Calculations with GPAW 26.7.0 at the PBE+D3(BJ) level were carried out candidate by candidate to find which of 11 crystals of space group C2/m that contain selenium has a mean nearest-neighbour distance of 2.5544 Å within 0.0080 Å. For every candidate, the mean atomic mass was available beforehand and is given below.

| candidate | mean atomic mass (u) |
|---|---|
| Ga3Te2Se | 90.6 |
| TaSe2 | 113.0 |
| GeSeS | 61.2 |
| Ta2Se3S2 | 94.7 |
| VPt2Te2Se4 | 112.5 |
| ZrPtSe2S2 | 84.7 |
| Ga2SeS | 62.6 |
| Pt2SnSe6 | 109.2 |
| GeSn2Se6 | 87.1 |
| TaWSe2S2 | 97.8 |
| ZrHf4Se10 | 106.3 |

For crystals of space group C2/m that contain selenium, earlier results indicate that the mean nearest-neighbour distance is mostly larger where the mean atomic mass is higher. We use this to guide the choice.

For the first candidate, GeSeS, the calculation gives 2.4550 Å.

The value lies below the target, and the next candidate, ZrPtSe2S2, has a higher mean atomic mass of 84.7 u. It yields 2.4932 Å.

Since the result falls short of the target, we moved to a higher mean atomic mass and calculated TaWSe2S2 (97.8 u), obtaining 2.4789 Å.

The value for TaWSe2S2 departs further from the target, against the expected trend, so the mean atomic mass is evidently not the only factor. Being too low, this led us to a candidate with a higher mean atomic mass, namely TaSe2 (113.0 u), for which the calculation gives 2.5558 Å.

With 2.5558 Å, TaSe2 meets the target of 2.5544 Å, after four runs.